# The share of Br replaced by Cl at which Cs4NbBiBr12 (R-3m) reaches a desired mean nearest-neighbour distance

At which share of Br replaced by Cl does the mean nearest-neighbour distance of Cs4NbBiBr12 (R-3m) reach 2.7818 Å, within 0.0050 Å? Calculations with PBE in the unnamed code answer this. Only the settings 0, 25, 66.7, 75 and 100 % are available for calculation.

At 100 %, the calculation returns 2.7723 Å. The search starts at an extreme setting, and the value there is too low. That leaves only one direction to go. Setting 75 % comes next and yields 2.7992 Å. No setting meets the target. The neighbours 75 % and 100 % bracket 2.7818 Å, but both miss it by more than the tolerance allows. Of the two, 100 % comes closest with 2.7723 Å, and a straight line between them crosses the target near 91.2 %.